## Dependence of the mean nearest-neighbour distance of Sc3In2N5 (R-3m) on the strain along [0001] under uniaxial stress

The aim is to find the strain along [0001] under uniaxial stress at which the mean nearest-neighbour distance of Sc3In2N5 (R-3m) reaches 2.2596 Å, within 0.0007 Å. Calculations with PET-OMat-S+D3(BJ) in UPET 0.3.1 are used to answer this. Calculations are available only at the settings -3.6, -2.4, -1.2 and 0 %.

Starting at -3.6 %, the calculation produces 2.2454 Å. The value so far is too low. Since stretching a crystal usually moves its atoms apart, the next run used -2.4 %, which gave 2.2497 Å. A straight line fitted to the previous two runs crosses the target at about +0.4 %. The next calculation uses the closest available setting, 0 %, and yields 2.2593 Å. This meets the target of 2.2596 Å within the tolerance, and the search concludes after three runs.